# Adjustment of thickness of a film with (110) faces to reach the required minimum direct gap of MgSiAs2 (I-42d)

At which thickness of a film with (110) faces does the minimum direct gap of MgSiAs2 (I-42d) come to 0.90 eV, within 0.01 eV? Calculations with PBEsol in GPAW 26.7.0 answer this. The accessible settings are limited to 6.3, 8.4, 10.5 and 12.6 Å.

Starting at 6.3 Å, the calculation gives 0.38 eV. Result of the first run, made at an extreme setting: too low. This leaves settings on one side only. 10.5 Å is run next and gives 0.90 eV. This satisfies the tolerance, so no further runs are needed. Total: two runs.